### Finding a crystal with the wanted shear modulus among crystals that contain germanium

Among 14 crystals that contain germanium, we look for a shear modulus of 55.14 GPa, within 4.00 GPa. One candidate at a time, SevenNet-0 calculations in SevenNet 0.13.0 give the shear modulus.

For each candidate, we already know the formation energy from previous calculations. The table collects these values.

| candidate | structure | formation energy (eV/atom) |
|---|---|---|
| Zr3WSi2Ge2 | Pm | −0.62 |
| MgSi2Ge2Sn3N8 | P1 | −0.32 |
| Si2Ge3Sn | I-4m2 | 0.03 |
| Hf3Co3Si2Ge | P-62m | −0.76 |
| Mn6GeSnC2 | P4/mmm | −0.12 |
| SiGe4SnN8 | P1 | −0.14 |
| ZrSi2GeO8 | C2/m | −2.44 |
| HfSi2GeO8 | P-1 | −2.52 |
| GeSn6C5 | P3m1 | 0.71 |
| Ta3V7Ge6 | P-62m | −0.38 |
| TiGeN2O | P2_1 | −1.24 |
| GeSn | zinc blende | 0.04 |
| Hf2SiGeO8 | P2/m | −2.76 |
| Ti4NiPt3Ge4 | P-43m | −0.84 |

We choose candidates using a trend from earlier results for crystals that contain germanium: where the formation energy is higher, the shear modulus is mostly lower. We start with HfSi2GeO8, which gives 130.87 GPa. This is too high, so we move to a crystal with a higher formation energy: Ta3V7Ge6, with −0.38 eV/atom. It gives 55.27 GPa. That makes this crystal the one we want, and we stop here.